To find the share of S replaced by Te at which the band gap of CaS (rock salt) comes to 1.31 eV (within 0.04 eV), I ran PBEsol calculations in Quantum ESPRESSO 7.5. The available runs are at 0, 25, 50, 75 and 100 %, and computing at any other setting was not possible.

I began at 75 % and got 1.46 eV.

Since the value is too high and a single point gives no direction, I tried 100 % next, which gives 1.31 eV.

That is within tolerance of the target, so the search stops here.